The task is to find, among 15 crystals of space group Immm that contain nickel, a crystal whose transverse speed of sound is 3.27 km/s within 0.04 km/s. Each candidate is calculated in turn with PET-OMat-S, using UPET 0.3.1.

The volume per atom of every candidate is already known from earlier calculations. The table lists these values.

```
candidate     volume per atom (Å³)
Ni4PdSi10                     13.9
Ta3NiC4                       10.4
Y2Ni2Ge                       18.4
Co2Ni5                        10.8
InNi2Sb                       16.3
MnNi5PtRu                     12.2
VNi2                          11.4
Ni4PtSi10                     13.9
Ni2Mo                         12.3
Co2NiPd2Si10                  14.1
Ni4IrSi10                     13.8
MnFeNi5Pt                     11.9
Ni3Ru2Si10                    14.1
Co2Ni3Si10                    13.0
Co2Ni3                        10.8
```

For crystals of space group Immm that contain nickel, earlier results link volume per atom and transverse speed of sound: where the volume per atom is larger, the transverse speed of sound is mostly lower. This trend guides the choice. Starting with Y2Ni2Ge, the transverse speed of sound comes out as 2.31 km/s. The value falls short of the target. A crystal with a smaller volume per atom is next, Ni3Ru2Si10 with 14.1 Å³, and it gives 2.78 km/s. The result is too low. With a smaller volume per atom of 12.3 Å³, Ni2Mo is next and gives 3.21 km/s. Linear estimate for the volume per atom: about 12.0 Å³. The nearest remaining candidate, MnFeNi5Pt at 11.9 Å³, gives 2.97 km/s. The step to MnFeNi5Pt went the wrong way, contrary to the rule of thumb. The volume per atom is only part of the picture. Since the value is too low, Co2Ni5 is tried next because of its smaller volume per atom of 10.8 Å³. Its result is 3.26 km/s. This crystal is the one sought, and the search ends.